At which pressure does In2SeS (P-6m2) have a volume per atom of 26.54 Å³, within 0.06 Å³? To be answered by PBE+D3(BJ) calculations in Quantum ESPRESSO 7.5. Runs are available only at 0, 0.5, 1 and 1.5 GPa.

First run at 0 GPa gives 27.81 Å³.

The result is too high, and pressure lowers the volume per atom. That points to 0.5 GPa, which was run next and gives 27.33 Å³.

Estimate by straight line: 1.32 GPa. Next run at 1.5 GPa: 26.57 Å³.

The result is close enough to 26.54 Å³. Search ends.